Using HSE06@PBE in GPAW 26.7.0, I searched for the biaxial strain in the (001) plane that gives ZnS (zinc blende) a minimum direct gap of 3.27 eV, within 0.01 eV. I used structures that had been relaxed beforehand with PBEsol. My calculations cover 0, +0.8, +1.6 and +2.4 % and nothing else.

The first run, at 0 %, gives 3.42 eV. At the extreme setting used first, the computed value is too high. The remaining settings lie on a single side, and +0.8 % is taken next. It gives 3.35 eV. From a straight line through the last two points, the target should lie at about +1.71 %. The closest setting I can use is +1.6 %, and it gives 3.27 eV. This is within the tolerance, so I stopped after three runs.